We want to know at which share of Ti replaced by Mo the volume per atom of Ti3Co2Si3 (Cmcm) comes to 13.21 Å³, give or take 0.01 Å³. The calculations were done with PBE in VASP. I should say that runs are possible at 0, 33.3, 66.7, 83.3 and 100 % and at nothing in between.

The first run, at 66.7 %, gave 13.23 Å³. This is above the target, but a single run doesn't show which way to move. A second run at 100 % gave 13.12 Å³. The target is between what 66.7 % and 100 % gave, so I chose 83.3 % in between. That gave 13.18 Å³. So no available setting works here. The results for the neighbouring settings 66.7 % and 83.3 % bracket 13.21 Å³, but both miss the tolerance. 66.7 % is the closer one, giving 13.23 Å³. If we join the two results with a straight line, it reaches 13.21 Å³ at about 73 %.